The band gap we want: a search through crystals of space group Cm

The question is which of 11 crystals of space group Cm has a band gap of 2.82 eV, within 0.09 eV. I calculate the band gap with HSE06 in VASP, one candidate at a time. For the structures, I rely on relaxations done with PBEsol before the present calculations.

Here is the known mean atomic mass of every candidate.

```
candidate     mean atomic mass (u)
Hf4TeSe7                     116.2
MnCdSe2                       81.3
Zn3Al3AsP2S3                  42.5
Al2Ga2Sb3As                   79.2
Al2GaSb3                      81.5
Au5PS4Cl2                    101.2
HgCdTe2                      142.1
Al4GaInN6                     31.4
GaInSbP                       84.3
Li4Sn2S5O                     36.8
Ge2BiSbTe5                   123.8
```

I let earlier results for crystals of space group Cm guide the choice. In those, the band gap is mostly smaller where the mean atomic mass is higher.

1. For Hf4TeSe7, the first candidate, the band gap comes out at 0.62 eV.
2. The value is too low. Next is Zn3Al3AsP2S3, with a lower mean atomic mass of 42.5 u, and it gives 2.83 eV.

This lies within the tolerance, so the search ends with this crystal after two runs.